The question addressed is which of 13 crystals that contain gallium reaches a bulk modulus of 88.51 GPa, within 5.00 GPa. The bulk modulus is obtained candidate by candidate from LDA calculations in VASP 6.6.1. Values of the formation energy from earlier calculations are listed below for all candidates.

| candidate | formation energy (eV/atom) |
|---|---|
| Al4GaP5 (Imm2) | -0.565 |
| GaIn3SbP3 (R3m) | -0.164 |
| Sc5GaN6 (P-62m) | -1.862 |
| GaIn2Sb3 (Imm2) | -0.090 |
| GaBiO3 (R3c) | -1.880 |
| GaBP2 (R3m) | -0.172 |
| GaIn2P3 (I-4m2) | -0.262 |
| ScAlGaN3 (P3m1) | -1.380 |
| GaIn2As3 (Imm2) | -0.232 |
| Ga3As2P (Imm2) | -0.347 |
| AlGa4As3P2 (R3m) | -0.378 |
| GaIn2As3 (I-4m2) | -0.224 |
| GaIn2P3 (Imm2) | -0.271 |

The choice of candidates is guided by earlier results for crystals that contain gallium, in which a higher formation energy mostly accompanies a lower bulk modulus.

1. The first calculation, for GaIn2Sb3, gives 49.20 GPa.
2. Since the result is too low, the search moves to a lower formation energy. The candidate Al4GaP5, whose formation energy is -0.565 eV/atom, gives 89.69 GPa.

It is thus the crystal that was sought, and the search ends here.